# Crystals of space group P-3m1 that contain aluminium: which one has the wanted maximum zone-centre phonon frequency without LO shift

The question is which of 11 crystals of space group P-3m1 that contain aluminium has a maximum zone-centre phonon frequency without LO shift of 369 cm⁻¹, within 20 cm⁻¹. The maximum zone-centre phonon frequency without LO shift is calculated with r2SCAN in the unnamed plane-wave code, one candidate at a time.

Previously calculated values of the bulk modulus are shown below. Each row is one candidate.

| candidate | bulk modulus (GPa) |
|---|---|
| AlAg | 99.15 |
| AlInCu2O4 | 157.54 |
| LaScAl2O6 | 180.31 |
| ScAlAg2O4 | 150.41 |
| Zr4Al2CN | 138.57 |
| CaAl2Ga2 | 51.21 |
| AlCu2Pt | 170.10 |
| Nb4Al2CN | 197.09 |
| ScAlIn2O4 | 139.59 |
| NbAl5 | 102.75 |
| ScAlCu2O4 | 163.60 |

For crystals of space group P-3m1 that contain aluminium, earlier data link bulk modulus and maximum zone-centre phonon frequency without LO shift. A higher bulk modulus mostly comes with a higher maximum zone-centre phonon frequency without LO shift. The search follows this link. For Nb4Al2CN, the first candidate, the maximum zone-centre phonon frequency without LO shift is 652 cm⁻¹. The value exceeds the target. The search moves to a lower bulk modulus. ScAlIn2O4 has 139.59 GPa and gives 644 cm⁻¹. The value is too high. The next crystal, AlAg, has a lower bulk modulus of 99.15 GPa. The result is 337 cm⁻¹. A straight line through the last two results puts the target at a bulk modulus of about 103.37 GPa. Of the crystals left, NbAl5 comes nearest, with 102.75 GPa. It gives 373 cm⁻¹. This matches the target of 369 cm⁻¹ within the tolerance. The search ends with this crystal.